We search 12 crystals that contain lanthanum for one with a volume per atom of 19.157 Å³, within 0.600 Å³. Each candidate is calculated separately with PBE in CP2K. For all candidates, the mean atomic mass is known in advance:

| candidate | mean atomic mass (u) |
|---|---|
| KLaHf2O6 (Amm2) | 63.1 |
| LaNbPb2O6 (Amm2) | 74.2 |
| LaIr2As2 (P4/nmm) | 134.6 |
| LaLuO3 (cubic perovskite) | 72.4 |
| La2Al8Mo (P4/mmm) | 53.6 |
| LaScO3 (R-3c) | 46.4 |
| LaPb3 (Cu3Au type) | 190.1 |
| LaPtGe (I4_1md) | 135.5 |
| NaLaZr2O6 (Imm2) | 44.0 |
| NaLaSn2O6 (Fm-3m) | 49.5 |
| LaAg (CsCl type) | 123.4 |
| La4Ti3O12 (R-3) | 46.9 |

For crystals that contain lanthanum, those with a higher mean atomic mass mostly have a larger volume per atom. We use this to choose the next candidate.

We calculate LaScO3 first and get 13.581 Å³. Since the result is too low, the next candidate has a higher mean atomic mass: LaNbPb2O6, at 74.2 u, giving 18.870 Å³. That matches 19.157 Å³. The search ends after two runs.